MnPSe3 (R-3): adjusting pressure to reach a chosen band gap

We look for the pressure that gives MnPSe3 (R-3) a band gap of 0.70 eV, to within 0.03 eV, using rSCAN in GPAW 26.7.0. We take structures that were relaxed beforehand with rev-vdW-DF2, not with the method of these calculations. We can run the calculations only at 0, 2, 4 and 8 GPa.

At 0 GPa the calculation returns 1.28 eV. Since the first run already uses an extreme setting and its value is too high, the search can only move one way. 2 GPa is next and gives 1.13 eV. A straight line through the last two runs reaches the target at about 7.7 GPa. The nearest available setting is 8 GPa, and it gives 0.69 eV. Done after three runs: 8 GPa yields 0.69 eV, close enough to 0.70 eV.